At what strain along [0001] under uniaxial stress does the density of GaAlP2 (P3m1) reach 3.35 g/cm³, within 0.01 g/cm³? Calculations with LDA in CP2K answer the question. The calculations could be run only at -1.5, 0, +1.5 and +3 %.

The first run, at 0 %, gives 3.31 g/cm³.

The result is too low. Basic physics says that stretching a crystal usually lowers its density. This makes -1.5 % the sensible next setting. It returns 3.35 g/cm³. This meets the target closely enough, and the search ends.